## Locating the biaxial strain in the (0001) plane that yields the required mean nearest-neighbour distance in AlGa2Sb2As (P3m1)

The mean nearest-neighbour distance of AlGa2Sb2As (P3m1) is calculated at several values of biaxial strain in the (0001) plane with PBEsol in the unnamed code, until it reaches 2.5540 Å to within 0.0008 Å. Calculations are available only at 0, +0.5, +1 and +1.5 %.

Starting at +1.5 %, the result is 2.5698 Å.
At this stage the result is too high. It is known that stretching a crystal usually moves its atoms apart, so the search moved to +0.5 %, which gave 2.5591 Å.
A straight line through the last two runs reaches the target at about +0.02 %. The nearest available setting is 0 %, which gives 2.5536 Å.
This lies within the tolerance, so the search ends here.